Finding the strain along [100] under uniaxial stress at which Si2GeSnO8 (Immm) reaches a target transverse strain

Calculations with r2SCAN in VASP are used to find the strain along [100] under uniaxial stress at which the transverse strain of Si2GeSnO8 (Immm) equals 0.6 % within 0.1 %. The choice is limited to -2, -1, +1 and +2 %, since calculations are possible at these settings and at no others.

The first run, at +1 %, gives -0.3 %.

It is known that a crystal that is stretched in one direction usually shrinks across it. Because the current value is too low, the next run used -1 % and obtained 0.3 %.

The last two runs, joined by a straight line, point to about -2.0 %. At -2 %, the nearest available setting, the result is 0.6 %.

That result is within the tolerance, and the search stops after three runs.